# Search over pressure for the target density of YInMoSnS8 (I-4m2)

The task is to determine the pressure that brings the density of YInMoSnS8 (I-4m2) to 3.83 g/cm³ within 0.02 g/cm³. All runs use PBEsol in VASP. Calculations can be carried out for 0, 1.5, 3 and 4.5 GPa only, and at no other setting.

The search starts at 0 GPa, which gives 3.77 g/cm³.
Value so far: too low. Known behaviour: pressure raises the density. Next setting: 1.5 GPa, result 3.87 g/cm³.
The results for the adjacent settings 0 GPa and 1.5 GPa enclose 3.83 g/cm³, yet each lies outside the tolerance. The closest result belongs to 1.5 GPa and amounts to 3.87 g/cm³. Joining the two results by a straight line gives an estimate of about 0.9 GPa for the target.